Which of 12 crystals of space group C2/m that contain oxygen has a Young's modulus of 127.2 GPa, within 6.0 GPa? The Young's modulus is calculated with PBEsol in the unnamed code, one candidate at a time.

For each candidate, the volume per atom is already known from previous calculations:

| candidate | volume per atom (Å³) |
|---|---|
| Co2CuBiO4 | 11.22 |
| ScAl2Cu3O6 | 10.74 |
| ScGa2Cu3O6 | 11.44 |
| Bi8TeSe3O8 | 18.65 |
| NaCu7O4 | 13.33 |
| SrW2O6 | 13.86 |
| ScIn2Cu3O6 | 13.32 |
| Sc2Si2O7 | 11.45 |
| LuYO3 | 12.88 |
| MgSb2O6 | 12.46 |
| TaAlO4 | 11.77 |
| Ba2Cu2O3 | 20.49 |

Earlier data on crystals of space group C2/m that contain oxygen show a tendency that helps here. Those with a larger volume per atom mostly have a lower Young's modulus, and the next candidate is chosen accordingly.

The first calculation, for Ba2Cu2O3, gives a Young's modulus of 48.2 GPa. That is too low, so the next candidate has a smaller volume per atom: Bi8TeSe3O8, with 18.65 Å³. It gives 95.5 GPa. Since the result lies below the target, we turn to a crystal with a smaller volume per atom. This is SrW2O6, at 13.86 Å³, and it gives 126.6 GPa. This is close enough to 127.2 GPa, so this crystal is the answer to the search.